The share of Cd replaced by Zn at which the maximum zone-centre vibration frequency of CdSe (zinc blende) comes to 170.5 cm⁻¹, within 1.0 cm⁻¹, is sought. Calculations were performed with PBE in VASP 6.6.1. No settings other than 0, 25, 50, 75 and 100 % were considered in the calculations.

At 25 %, the first run yields 181.3 cm⁻¹. The result lies above the target. To find the direction, a second run is performed at 75 %, which yields 193.0 cm⁻¹. The search is turned to the other side, to 0 %, because the last step went the wrong way. The result is 170.1 cm⁻¹. This value lies within the tolerance, so the search was concluded after three runs.